We looked for a Debye temperature of 327.82 K, within 20.00 K, among 11 crystals of three elements. One candidate at a time was calculated with r2SCAN in the unnamed plane-wave code. The mean nearest-neighbour distance of each candidate is known from earlier calculations and is listed below.

```
candidate	structure	mean nearest-neighbour distance (Å)
YGaO3	R32	2.06
ZnSnP2	I-42d	2.42
Sc4InN5	Immm	2.24
CsCrS2	R-3m	2.71
Ta2VN3	P-6m2	2.16
SrCaTe2	P4/mmm	3.28
TaAl10W	P312	2.75
LaAuSb2	P4/nmm	3.03
TiNbCu2	Pmmm	2.65
VCo2Si2	I4/mmm	2.30
Sc4Al3Ru	Im-3m	2.88
```

Among crystals of three elements, a larger mean nearest-neighbour distance mostly goes with a lower Debye temperature, according to earlier results. We use this to guide the search.

For the first candidate, ZnSnP2, the Debye temperature came out as 363.47 K. To lower the result, the next candidate needed a larger mean nearest-neighbour distance. CsCrS2, with 2.71 Å, gave 330.43 K. It is therefore the crystal that was looked for. The search required two runs.